For Al3Ni2 (P-3m1), a volume per atom of 13.90 Å³ is wanted, within 0.01 Å³. The strain along [0001] under uniaxial stress that gives it is found from SevenNet-0 calculations in SevenNet. Available settings: 0, +1, +2 and +3 %. No other settings can be run.

The search is started at 0 %. The result is 13.78 Å³. The present value is too low. The side to search is set by a known relation: stretching a crystal usually gives it more volume. Accordingly +2 % is used. It yields 13.87 Å³. The target is placed at about +2.7 % by a straight line through the last two runs. The run at +3 %, the nearest setting, gives 13.92 Å³. No setting meets the tolerance. The target of 13.90 Å³ lies between the results of +2 % and +3 %, which are neighbours among the available settings. Neither result is close enough. The nearest is obtained with +3 %, at 13.92 Å³. A straight line between the two results reaches the target at about +2.6 %.